The question addressed here is at which biaxial strain in the (0001) plane the maximum zone-centre phonon frequency without LO shift of Al3Ga3SbAs5 (P3m1) reaches 356.29 cm⁻¹, within 0.90 cm⁻¹, and it is answered by GFN1-xTB calculations in tblite. Calculations are available only at -2, -1, 0, +1 and +2 %, so the answer can be given only in terms of these settings.

Starting at +2 %, the first run returns 343.25 cm⁻¹. With the first run at one end of the range producing a value that was too low, only settings lying on one side were left to examine. Of these, 0 % came next, and the result was 349.97 cm⁻¹.

A straight line through the last two runs reaches the target at about −1.9 %. The nearest available setting is −2 %, which gives 358.19 cm⁻¹. Because the results at −2 % and 0 % lie on either side of the target, −1 %, a setting between the two, is chosen next, and it gives 353.78 cm⁻¹. The search ends without a setting that meets the tolerance. The target of 356.29 cm⁻¹ lies between the results at the neighbouring settings −2 % and −1 %, yet neither comes close enough, the nearer being −2 % with 358.19 cm⁻¹. A straight line between the two results would reach the target at about −1.6 %.

The complete sequence of runs set out above is given in the table below, from the first calculation to the last.

| strain (%) | max. phonon at Γ, no LO shift (cm⁻¹) |
|---|---|
| 2 | 343.25 |
| 0 | 349.97 |
| −2 | 358.19 |
| −1 | 353.78 |